## Strain along [001] under uniaxial stress and the volume per atom of Ti6AuIr (Pm-3): locating a target value

We want the volume per atom of Ti6AuIr (Pm-3) to be 15.70 Å³, within 0.01 Å³. The question is which strain along [001] under uniaxial stress gives this. Calculations with PBEsol in GPAW 26.7.0 answer it. The allowed settings are -1.5, 0, +1.5 and +3 %. We cannot run a calculation at any other setting.

The first run is at 0 %. It gives 15.61 Å³. The value so far is too low. We know that stretching a crystal usually gives it more volume. So the next setting is +3 %, on the side this points to. It gives 15.80 Å³. A straight line through the last two runs reaches the target at about +1.4 %. The nearest setting available is +1.5 %. It gives 15.70 Å³. The result lies within the tolerance. We are done after three runs.